A target effective electron mass among crystals of three elements

There are 9 crystals of three elements to choose from, and the target is an effective electron mass of 0.47 mₑ, within 0.04 mₑ. Each candidate gets its own PBEsol calculation in VASP. Previous calculations supply the band gap for all of the candidates, collected here.

```json
[
  {"candidate": "NbNO", "structure": "P2_1/c", "band gap (eV)": 1.564},
  {"candidate": "Ga8As5P3", "structure": "Amm2", "band gap (eV)": 0.885},
  {"candidate": "CaTa2O6", "structure": "P-31m", "band gap (eV)": 4.157},
  {"candidate": "B5As4P", "structure": "R3m", "band gap (eV)": 0.988},
  {"candidate": "GaIn3P4", "structure": "R3m", "band gap (eV)": 0.481},
  {"candidate": "Mg3Zn5Te8", "structure": "Pm", "band gap (eV)": 1.482},
  {"candidate": "Ge2SiN4", "structure": "R3m", "band gap (eV)": 1.902},
  {"candidate": "MgZn3F8", "structure": "Immm", "band gap (eV)": 3.938},
  {"candidate": "Sr4Cl7F", "structure": "P-43m", "band gap (eV)": 4.902}
]
```

Earlier results for crystals of three elements show that those with a larger band gap mostly have a larger effective electron mass as well, which helps guide the choice.

The first candidate is Mg3Zn5Te8, and its effective electron mass comes out as 0.11 mₑ.

To bring the value up, a crystal with a larger band gap is chosen: MgZn3F8, at 3.938 eV. It gives 0.46 mₑ.

This crystal fits, and the search ends here.